# Finding a given maximum zone-centre phonon frequency without LO shift among crystals of space group Cm

Search among 8 crystals of space group Cm for a maximum zone-centre phonon frequency without LO shift of 179.86 cm⁻¹ (tolerance 10.00 cm⁻¹). Each candidate run separately, PBEsol in CP2K 2026.2. Candidates with their mean nearest-neighbour distance, as calculated before:

```
candidate   mean nearest-neighbour distance (Å)
Ge3Pb                                      2.57
NbWAsP3                                    2.45
V4GeSn3                                    2.56
SnPb3TeSe3                                 3.02
Sc2AlGaS5O                                 2.25
GeSn3Pb4                                   2.85
Nb2AsP3                                    2.51
Lu2AlGaS5O                                 2.29
```

The choice of candidates relies on earlier results for crystals of space group Cm, in which a larger mean nearest-neighbour distance has mostly come with a lower maximum zone-centre phonon frequency without LO shift. Run 1, Sc2AlGaS5O: maximum zone-centre phonon frequency without LO shift 570.95 cm⁻¹. Above target. The next candidate, SnPb3TeSe3, has a larger mean nearest-neighbour distance of 3.02 Å and returns 104.96 cm⁻¹. Linear estimate: mean nearest-neighbour distance about 2.90 Å. Closest remaining candidate GeSn3Pb4 (2.85 Å): 174.03 cm⁻¹. That meets the target of 179.86 cm⁻¹, so this crystal is the one looked for. Stopped after three runs.